We sought the biaxial strain in the (10-10) plane at which the volume per atom of Al5InSb6 (P31m) reaches 29.01 Å³, within 0.08 Å³, using MACE-MPA-0+D3(BJ) calculations in MACE 0.3.16. Within this study, runs can be made at -2.4, -1.2, 0, +1.2 and +2.4 % and at no other setting.

At +1.2 %, the initial calculation yields 30.17 Å³.

At this stage the result was too high. It is known that stretching a crystal usually gives it more volume, so −1.2 % was chosen next, giving 29.40 Å³.

The linear estimate from the last two runs is about −2.4 %. Choosing the nearest setting, −2.4 %, gives 29.05 Å³.

Since this result is within the tolerance, no further runs were needed. In total, the search took three runs.